Using LDA in VASP, candidates from 9 crystals of space group Cc are calculated in turn to find a band gap of 1.2 eV, within 0.2 eV. These calculations use structures previously relaxed with PBEsol.

Each candidate is listed with its mean atomic mass, which is already known.

| candidate | mean atomic mass (u) |
|---|---|
| Cd4SiS6 | 60.92 |
| BaAsBr | 97.39 |
| SiSn | 73.40 |
| LaScBe2O5 | 31.32 |
| InAuS3 | 81.59 |
| LaYBe2O5 | 36.20 |
| Cu2GeSe3 | 72.77 |
| SiGe5N8 | 35.95 |
| BaPBr | 82.74 |

Guide for the choice: in earlier results for crystals of space group Cc, mean atomic mass and band gap mostly move in opposite directions, a higher mean atomic mass with a smaller band gap.

First candidate: LaYBe2O5, with a band gap of 4.4 eV.

The value lies above the target. A higher mean atomic mass is called for, and BaPBr, at 82.74 u, gives 0.2 eV.

Following a straight line through the last two results, a mean atomic mass of about 71.66 u should fit. Cu2GeSe3, with 72.77 u, is the nearest remaining and gives 0.0 eV.

Cu2GeSe3 breaks the rule of thumb: its result lies further from the target. The mean atomic mass does not settle everything, and the search continues. Since the value is too low, Cd4SiS6 is tried next for its lower mean atomic mass of 60.92 u. It gives 1.3 eV.

This is the crystal sought, and the search ends.